### The biaxial strain in its plane at which Cu2WS4 (single layer) reaches a set band gap

The band gap of Cu2WS4 (single layer) depends on the biaxial strain in its plane. The aim is a value of 1.71 eV, within 0.01 eV. The runs use r2SCAN in VASP 6.6.1. Calculations are available only at 0, +1, +2 and +4 %.

A first calculation at +4 % yields 1.64 eV. A value that is too low came from the first run. That run used a setting at the end of the range. The remaining candidates all lie on one side. +1 % comes next. The result is 1.74 eV. The last two runs define a straight line. It meets the target at about +1.9 %. The next run is at +2 %, the nearest available setting, and gives 1.71 eV. This value is close enough to the target. The search is complete.